### Biaxial strain in the (0001) plane and the volume per atom of AlP (NiAs type)

The question addressed here is at which biaxial strain in the (0001) plane the volume per atom of AlP (NiAs type) comes to 15.51 Å³, allowing a deviation of 0.02 Å³. Calculations with LDA, run in GPAW 26.7.0, are used to answer it. Because runs are possible only at -0.5, 0, +0.5 and +1 %, any setting outside this list lies beyond what the data set can address.

The initial run is made at 0 % and gives 15.62 Å³.

The result up to here was too high. Given that stretching a crystal usually gives it more volume, the appropriate next setting was −0.5 %, and it gave 15.51 Å³.

The run at −0.5 % gives 15.51 Å³, which meets the target of 15.51 Å³. In all, two runs were needed.